The task is to find, among 9 crystals of space group R3m, a crystal whose band gap is 0.34 eV within 0.08 eV. Each candidate is calculated in turn with WC, using GPAW. Before these calculations were made, each structure was relaxed using HSE06. We start from the following table, which gives the known mean atomic mass of each candidate.

```
candidate  mean atomic mass (u)
GeTe                      100.1
K2TaNbO6                   44.8
ZnGaAsS                    60.5
SnPbSe2                   121.0
GePb3Te4                  150.6
Ge3PbTe4                  116.9
SnPbTe2                   145.3
KNbO3                      36.0
BaTiO3                     46.6
```

Previous results for crystals of space group R3m suggest that a higher mean atomic mass generally accompanies a smaller band gap. The choice of candidate is guided by this.

We begin with BaTiO3, and its band gap is found to be 2.51 eV.

To bring the value down, we move to SnPbTe2, whose mean atomic mass of 145.3 u is higher. Its result is 0.39 eV.

That matches the target of 0.34 eV, so this crystal is the one sought.